Sought is the thickness of a film with (110) faces that brings the minimum direct gap of CdTe (zinc blende) to 1.657 eV, to within 0.020 eV, as calculated with vdW-DF in SIESTA 5.4.2. All structures come from an earlier relaxation with PBEsol, a different method. Only the following settings are available: 4.6, 6.9, 9.1 and 11.4 Å.

Run one is made at 11.4 Å and gives 1.507 eV. Result of the first run: too low, at an extreme setting. That leaves the settings on one side only. Next: 6.9 Å, which gives 1.698 eV. Between 6.9 Å and 11.4 Å the result crosses the target, so the next run is at 9.1 Å. It gives 1.655 eV. Since this lies within the tolerance of the target value, no further runs are needed.